Here we search for the pressure that gives KTlTeCl6 (P4_2/mmc) a lattice parameter c of 9.484 Å, within 0.020 Å, using LDA in VASP. Keep in mind that runs can be done at 0, 1.5, 3 and 4.5 GPa and nowhere in between.

The search begins at 0 GPa, which gives 9.769 Å. The value is too high. Since pressure usually shortens the lattice parameters, the next setting to try is 1.5 GPa, which gives 9.603 Å.

A straight line through the last two runs reaches the target at about 2.6 GPa. The nearest available setting is 3 GPa, which gives 9.481 Å. That is close enough to 9.484 Å, so we stop.